**Searching crystals that contain rhenium for a wanted value of formation energy**

The exercise asked which of 10 crystals that contain rhenium had a formation energy of -0.996 eV/atom, within 0.040 eV/atom. The formation energy was calculated with optB88-vdW in CP2K, one candidate at a time.

The table below lists the mean nearest-neighbour distance of each candidate, taken from earlier calculations.

```
candidate          mean nearest-neighbour distance (Å)
ReMo3Te8 (Pmm2)                                   2.75
TaReSe4 (P-6m2)                                   2.58
TaReMo2S8 (Imm2)                                  2.42
Ta2NbReS8 (P3m1)                                  2.47
TaReS4 (P-6m2)                                    2.44
ReSnS4 (P-6m2)                                    2.53
Ta2NbReSe8 (P3m1)                                 2.60
ReTe2 (P6_3/mmc)                                  2.74
Re3SnSe2S6 (Pm)                                   2.45
ReMoSe4 (Cm)                                      2.54
```

Among crystals that contain rhenium, earlier results showed that the formation energy was mostly higher where the mean nearest-neighbour distance was larger. The search followed this trend.

The search started with Re3SnSe2S6. Its formation energy was -0.338 eV/atom.

Since the last result was too high, a candidate with a smaller mean nearest-neighbour distance was taken. For TaReMo2S8 (2.42 Å), -1.133 eV/atom was obtained.

From the last two results, a linear estimate gave a mean nearest-neighbour distance of about 2.43 Å. Of those not yet calculated, TaReS4 was nearest at 2.44 Å. It gave -0.940 eV/atom.

After three runs, the search was stopped. The results gathered and the guiding rule placed the mean nearest-neighbour distance of the wanted crystal between 2.42 Å and 2.44 Å, but no remaining candidate had a value there. Of the crystals computed, TaReS4 came closest, with -0.940 eV/atom.